Finding the strain along [010] under uniaxial stress at which the uniaxial stress of Al6GaInN8 (Pm) is -7.945 GPa, within 0.700 GPa, took several PET-MAD-S 1.6 calculations in UPET 0.3.1, which I describe below. Runs are possible only at -2.4, -1.2, +1.2 and +2.4 %, so that is the set of settings to choose from.

The first setting was -1.2 %, with a result of -3.774 GPa. The value so far was too high, and since more stretching needs more tensile stress, the next setting had to lie on the side that corrects this. I chose -2.4 %, which gave -7.744 GPa. Since this lies within the tolerance, the search was complete after two runs.